# Selecting one of the crystals of three elements by its longitudinal speed of sound

The aim was to find, among 12 crystals of three elements, a crystal whose longitudinal speed of sound is 6.57 km/s to within 0.20 km/s. Each candidate was calculated separately using PBEsol in VASP 6.6.1.

Each candidate's mean atomic mass, which was available beforehand, is given below.

| candidate | mean atomic mass (u) |
|---|---|
| TaNb3N4 (C2) | 64 |
| SrTiO3 (cubic perovskite) | 37 |
| KAuF4 (I4/mcm) | 52 |
| Cs2HgTe (Heusler) | 149 |
| MgAgP (P4/nmm) | 54 |
| Mg8Si3Ge (Pm-3m) | 29 |
| ZrGeO4 (I4_1/a) | 38 |
| InAsS4 (I-4) | 53 |
| CaPdTe (I4_1md) | 91 |
| GaInO3 (P6_3/mmc) | 47 |
| Cs3HF2 (Immm) | 73 |
| Na3Li3Sb2 (P-6m2) | 42 |

The choice of the next candidate is guided by earlier results for crystals of three elements, in which a higher mean atomic mass mostly coincided with a lower longitudinal speed of sound.

The calculation for KAuF4, the first candidate, gives 2.74 km/s. Since the result is below the target, I chose a crystal with a lower mean atomic mass, namely Mg8Si3Ge (29 u), which gave 7.06 km/s. A linear estimate from the last two results points to a mean atomic mass near 32 u. The closest remaining candidate is SrTiO3, at 37 u, which gives 8.14 km/s. Contrary to the expected trend, SrTiO3 took the result further from the target. The mean atomic mass alone does not decide the outcome. Since the result is above the target, I chose a crystal with a higher mean atomic mass, namely GaInO3 (47 u), which gave 6.57 km/s. This crystal is accordingly the one that was being looked for, and no further candidates need to be examined.